## Selecting a crystal by band gap from a set of crystals of space group P6_3/mmc

Consider 11 crystals of space group P6_3/mmc. Using AM05 in VASP, we calculate the band gap candidate by candidate until one reaches 3.760 eV within 0.100 eV. We start from structures that had already been relaxed with PBEsol.

Each candidate is listed below together with its mean atomic mass, which is known beforehand.

| candidate | mean atomic mass (u) |
|---|---|
| Fe2Ge | 61.4 |
| Mo2AlN | 58.2 |
| SrHfO3 | 62.8 |
| SiO2 | 20.0 |
| SrZrO3 | 45.4 |
| InAu2 | 169.6 |
| SrTiO3 | 36.7 |
| NaNbS2 | 45.0 |
| Au2Ge | 155.5 |
| YAlO3 | 32.8 |
| ReB2 | 69.3 |

Earlier results for crystals of space group P6_3/mmc show that mean atomic mass and band gap mostly move in opposite directions, so that a higher mean atomic mass tends to go with a smaller value of band gap. We use this to guide the choice among the candidates.

Beginning with NaNbS2, we find 0.626 eV.

We are below the target and therefore move to a lower mean atomic mass. For SiO2, at 20.0 u, we find 5.646 eV.

Joining the last two results by a straight line, we expect the target near a mean atomic mass of 29.4 u. The closest remaining candidate is YAlO3, at 32.8 u, which yields 3.726 eV.

We have therefore found the crystal we were looking for, after three runs in total.